This search covers 11 films that contain antimony. The goal is an ionisation energy of 4.58 eV, within 0.02 eV. Each candidate is calculated in turn with PBEsol in Quantum ESPRESSO 7.5. Previously calculated values of the band gap are shown below. Each row is one candidate.

| candidate | crystal structure | film | band gap (eV) |
|---|---|---|---|
| Ga2In2SbAsP2(11-20) | – | 8 Å, Sb at the surface | 1.256 |
| Al3Ga2Sb2As3(11-20) | R3m | 8.3 Å | 0.794 |
| In5Sb3As2(11-20) | R3m | 9.0 Å | 0.762 |
| CaCd2Sb2(0001) | – | 8 Å, Cd at the surface | 0.644 |
| AlGaSbP(11-20) | P3m1 | 16.4 Å | 0.384 |
| GaInSb2(11-20) | R3m | 4.5 Å | 1.003 |
| In5SbP4(11-20) | R3m | 4.2 Å | 1.612 |
| Al2B2SbAs3(010) | Cm | 9.3 Å | 0.400 |
| AlGa2InSb4(11-20) | P3m1 | 4.4 Å | 1.338 |
| Al3Sb2As(010) | Imm2 | 12.7 Å | 0.585 |
| Bi3SbTe5Se(010) | Cm | 4.3 Å | 1.183 |

For films that contain antimony, earlier data link band gap and ionisation energy. A larger band gap mostly comes with a higher ionisation energy. The search follows this link.

The search starts with Ga2In2SbAsP2(11-20). The result is 5.03 eV. The result is above the target. The next candidate should have a smaller band gap. That is Al3Sb2As(010), at 0.585 eV, which gives 4.92 eV. This is too high. So a crystal with a smaller band gap is next: AlGaSbP(11-20), with 0.384 eV. It gives 4.58 eV. The result is within the tolerance of the target. This crystal is the answer, found after three runs.